## Finding the pressure that gives Na2PdC2 (P-3m1) a target mean nearest-neighbour distance

This workflow looks for the pressure that brings the mean nearest-neighbour distance of Na2PdC2 (P-3m1) to 1.914 Å, with a tolerance of 0.005 Å. The calculations use r2SCAN in GPAW 26.7.0. No run can be made at settings other than 0, 2.5, 5 and 10 GPa.

The search starts at 0 GPa, where the result is 1.948 Å. A result that is too high can be corrected with a known relation, namely that pressure usually brings the atoms closer together. Following it, the search continues at 5 GPa, which gives 1.891 Å.

The last two results define a straight line that reaches the target at about 3.0 GPa. Since the closest setting available is 2.5 GPa, the next run uses it and gives 1.916 Å. This value matches 1.914 Å within the tolerance, which ends the search.